A search of crystals of two elements for a prescribed density

The aim is to identify, among 11 crystals of two elements, a crystal with a density within 0.3 g/cm³ of 2.8 g/cm³. The density is obtained with MACE-MPA-0 in MACE for a single candidate at a time. The candidates, together with their known mean atomic mass, are as follows:

| candidate | structure | mean atomic mass (u) |
|---|---|---|
| SiGe | C2/c | 50.36 |
| PtBi | CsCl type | 202.03 |
| HfGe | Cmcm | 125.56 |
| NbCo2 | CdI2 type | 70.26 |
| GeO2 | Fd-3m | 34.88 |
| PdGe2 | Cmce | 83.89 |
| Cr3Mo | Fm-3m | 62.98 |
| Si3Sn2 | Imm2 | 64.33 |
| NbSi2 | fluorite | 49.69 |
| ZrP2 | Pnma | 51.06 |
| TiTa | R-3m | 114.41 |

The choice follows a trend seen in earlier results for crystals of two elements, in which a higher mean atomic mass mostly goes with a higher density.

The search begins with TiTa. Its density is calculated to be 10.7 g/cm³. As the result exceeds the target, the next candidate should have a lower mean atomic mass. GeO2, with 34.88 u, gives 2.7 g/cm³. This crystal therefore meets the requirement, and the search ends.